This section records a search among 11 crystals that contain cadmium for one with a band gap of 0.68 eV, within 0.10 eV. Each candidate was calculated in turn with PBEsol in SIESTA. For the structures I relied on a prior relaxation with PBE.

The table below gives the known mean atomic mass of every candidate.

```json
[
  {"candidate": "Cd6TeSe2S3", "structure": "P4/mmm", "mean atomic mass (u)": 88.0},
  {"candidate": "Zn2Ga2CdO6", "structure": "R3m", "mean atomic mass (u)": 43.5},
  {"candidate": "Zn4CdSeS4", "structure": "R3m", "mean atomic mass (u)": 58.1},
  {"candidate": "Mg4CdO5", "structure": "R-3m", "mean atomic mass (u)": 29.0},
  {"candidate": "CdSnS3", "structure": "R-3", "mean atomic mass (u)": 65.5},
  {"candidate": "Mg8ZnCdO10", "structure": "C2/m", "mean atomic mass (u)": 26.6},
  {"candidate": "ZnCdW2O8", "structure": "P2", "mean atomic mass (u)": 56.1},
  {"candidate": "BaCaCd2O4", "structure": "P4/mmm", "mean atomic mass (u)": 58.3},
  {"candidate": "Zn2Al2CdO6", "structure": "R3m", "mean atomic mass (u)": 35.7},
  {"candidate": "Zn2In2CdO6", "structure": "R3m", "mean atomic mass (u)": 51.7},
  {"candidate": "Hf4CdPd", "structure": "C2/m", "mean atomic mass (u)": 155.5}
]
```

For crystals that contain cadmium, earlier results indicate that a higher mean atomic mass mostly goes with a smaller value of band gap, and I chose the candidates with this in mind. I started with Mg4CdO5, which gives 2.22 eV. The result lies above the target, so the next candidate was Cd6TeSe2S3, with a higher mean atomic mass of 88.0 u. Its result is 0.00 eV. A straight line through the last two results puts the target at a mean atomic mass of about 69.9 u. Of the remaining candidates, CdSnS3 comes nearest, at 65.5 u. It gives 0.21 eV. Too low, so I looked for a lower mean atomic mass and took Zn2In2CdO6 (51.7 u). The result is 0.44 eV. The linear estimate from the last two results is a mean atomic mass of about 37.3 u. Among the remaining crystals, Zn2Al2CdO6 with 35.7 u is nearest, and its result is 0.75 eV. This crystal meets the target of 0.68 eV, and I ended the search here.